For CrBr3 (single layer), find the share of Br replaced by Cl at which the lattice parameter a comes to 6.30 Å within 0.02 Å. Each run is a calculation with PBEsol in Quantum ESPRESSO. Only the following settings are available: 0, 33.3, 50, 83.3 and 100 %.

A first calculation at 100 % yields 5.93 Å. Result of the first run: too low, at an extreme setting. That leaves the settings on one side only. Next: 83.3 %, which gives 5.98 Å. The last step went the right way but not far enough, so the next run is at 33.3 %, further on. It gives 6.16 Å. Since the last step helped but fell short, 0 % comes next. It gives 6.29 Å. Here the result meets the target of 6.30 Å within the tolerance, and the search is finished.